The search covers 9 films with (0001) faces. Target: a maximum atomic spin moment of 0.592 μB, within 0.100 μB. Each run is one LDA calculation in VASP for one candidate. The structures used here come from an earlier relaxation with PBE. From earlier calculations, the density of states near the Fermi level of each candidate is known:

```
candidate       crystal structure                    film  DOS within 0.2 eV of the Fermi level (states/eV per atom)
Ti9SnPb2(0001)                  –  7 Å, Pb at the surface                                                      1.829
Fe3Co2(0001)                    –  8 Å, Co at the surface                                                      1.025
Fe3CoPd(0001)                   –  8 Å, Pd at the surface                                                      1.133
Fe3CoNi(0001)                   –  8 Å, Ni at the surface                                                      0.989
Mg2MnAu(0001)                   –  8 Å, Mn at the surface                                                      0.528
VSi2(0001)                 P6_422                   6.4 Å                                                      1.084
Ti9In2Sn(0001)                  –  7 Å, In at the surface                                                      1.615
Zr2Ti9Sn(0001)                  –  7 Å, Zr at the surface                                                      2.075
MnFe3Co(0001)                   –  8 Å, Mn at the surface                                                      1.395
```

Among films with (0001) faces, earlier results link density of states near the Fermi level and maximum atomic spin moment: those with a higher density of states near the Fermi level mostly have a smaller maximum atomic spin moment. This helps us pick. First candidate: Mg2MnAu(0001). Result: 3.905 μB. This is too high. So the next crystal should have a higher density of states near the Fermi level. We take Ti9In2Sn(0001), with density of states near the Fermi level 1.615 states/eV per atom. It gives 0.579 μB. The result is within the tolerance of the target. We have found the crystal.